We search for the biaxial strain in the (0001) plane that brings the mean nearest-neighbour distance of MgZn2O3 (R3) to 2.000 Å, with a tolerance of 0.001 Å. Each run uses MACE-MPA-0 in MACE. Only the settings 0, +0.8, +1.6 and +2.4 % are available for runs.

At 0 %, the first calculation yields 1.994 Å. The value so far is too low. Since stretching a crystal usually moves its atoms apart, the next run uses +0.8 %. It gives 2.000 Å. This meets the target of 2.000 Å within the tolerance, and the search stops.